The biaxial strain in the (110) plane giving a maximum zone-centre phonon frequency without LO shift of 496.01 cm⁻¹ ± 2.00 cm⁻¹ for LiMgN (half-Heusler) is sought. Runs are made with PBE in VASP. No settings other than -2.4, -1.6, -0.8 and 0 % can be run.

A first run at 0 % gives 482.75 cm⁻¹. Since the first run, at the outermost setting, came out too low, the search is confined to the settings on one side of it. The next run, at -1.6 %, gave 512.14 cm⁻¹. By a straight line through the two latest results, the target lies at about -0.72 %. The run at -0.8 %, nearest to it, gives 497.26 cm⁻¹. This meets the target of 496.01 cm⁻¹ within the tolerance. No further runs were made.